At which pressure does the mean nearest-neighbour distance of Si6GeC5 (P3m1) come to 1.924 Å, within 0.001 Å? Calculations with rev-vdW-DF2 in VASP answer this. The data set covers 0, 1.5, 3 and 4.5 GPa and no intermediate settings.

At 0 GPa, the starting run gives 1.936 Å. The value so far is too high. Since pressure usually brings the atoms closer together, the next run uses 1.5 GPa, which gives 1.929 Å. A straight line through the last two runs reaches the target at about 2.6 GPa. The nearest available setting is 3 GPa, which gives 1.924 Å. With 1.924 Å at 3 GPa, the target of 1.924 Å is met, and the search ends after three runs.